The aim was to find the biaxial strain in the (110) plane at which the minimum direct gap of BeO (P4_2/mnm) reached 8.250 eV, within 0.050 eV. Calculations with HSE06 in VASP 6.6.1 were used. The geometries came from an earlier relaxation with r2SCAN. Runs were possible only at 0, +1.5, +3 and +4.5 %.

The first run, at 0 %, gave 9.192 eV. The search opened at an extreme setting. The value there exceeded the target, so the next run moved inward to +3 %, which yielded 8.574 eV.

From a straight line through the last two points, the target lay at about +4.6 %. A run at the nearest available setting, +4.5 %, returned 8.252 eV. This was within the tolerance, and the search for 8.250 eV ended after three runs.

Below is the full sequence of runs, given in the order they were performed.

| strain (%) | minimum direct gap (eV) |
|---|---|
| 0 | 9.192 |
| 3 | 8.574 |
| 4.5 | 8.252 |